### Crystals that contain oxygen screened for a target density

Out of 9 crystals that contain oxygen, one with a density of 10.1 g/cm³ is wanted, within 0.3 g/cm³. The density of each candidate is calculated separately, with PBE in VASP. Each candidate's mean atomic mass is already available and is shown in the table below.

| candidate | structure | mean atomic mass (u) |
|---|---|---|
| Ca4SO3 | Pm-3m | 30.0 |
| La2ScAlO6 | P-6m2 | 44.6 |
| LiVAsO5 | Pnma | 26.6 |
| HfGe2SnO8 | C222 | 47.5 |
| BaCaCu2O4 | Amm2 | 46.1 |
| NaLiO | P6_3/mmc | 15.3 |
| HfPbO3 | Pbam | 86.7 |
| Ba2TaInO6 | P4/mmm | 66.6 |
| Pt3RhO8 | P2/m | 68.0 |

For crystals that contain oxygen, earlier results indicate that the density is mostly higher where the mean atomic mass is higher. The choice of candidates follows this trend.

A first calculation for BaCaCu2O4 gives a density of 5.0 g/cm³.

This is too low, so the next candidate has a higher mean atomic mass: HfPbO3, whose mean atomic mass is 86.7 u. It gives 10.1 g/cm³.

The result lies within the tolerance, which makes this the crystal the search set out to find.